# A wanted mean nearest-neighbour distance among crystals of three elements

Question: which of 14 crystals of three elements reaches a mean nearest-neighbour distance of 2.42 Å, within 0.03 Å? I answer it one calculation at a time, with PBE in VASP 6.6.1. Known mean atomic mass for all candidates:

| candidate | structure | mean atomic mass (u) |
|---|---|---|
| Ta5WN6 | P-31m | 97.7 |
| Fe3TeO6 | R3 | 39.1 |
| AuGe2Pb2 | Aea2 | 151.3 |
| Ni4SiGe3 | I4mm | 60.1 |
| GeSb2Te4 | R-3m | 118.1 |
| Mg4TeSe3 | R3m | 57.7 |
| TaBO4 | I4_1/amd | 42.6 |
| Ga7As2P5 | R3m | 56.6 |
| Mg3Te2Se | C222 | 67.8 |
| WBrN | Cmmm | 92.6 |
| LaAl3Ag | I4mm | 65.5 |
| Mg3FeB8 | Cmmm | 17.9 |
| NiAu2O4 | I4_1/a | 73.8 |
| Si4GePb | P3m1 | 65.4 |

I rely on a trend seen in earlier results for crystals of three elements: a higher mean atomic mass usually means a larger mean nearest-neighbour distance.

First candidate: AuGe2Pb2. Result: 2.78 Å.

Too high. Moving to a lower mean atomic mass, the next choice is GeSb2Te4 (118.1 u), which yields 3.02 Å.

Against expectation, GeSb2Te4 ends up further from the target. Other things besides the mean atomic mass matter. I carry on. To bring the value down, we pick a crystal with a lower mean atomic mass: Mg3Te2Se, at 67.8 u. This gives 2.74 Å.

That is above the target. Next is Fe3TeO6, with a lower mean atomic mass of 39.1 u. Result: 2.01 Å.

The last two results, joined by a straight line, point to a mean atomic mass of about 55.2 u. I pick Ga7As2P5, at 56.6 u, and get 2.39 Å.

This crystal meets the target. Done after five runs.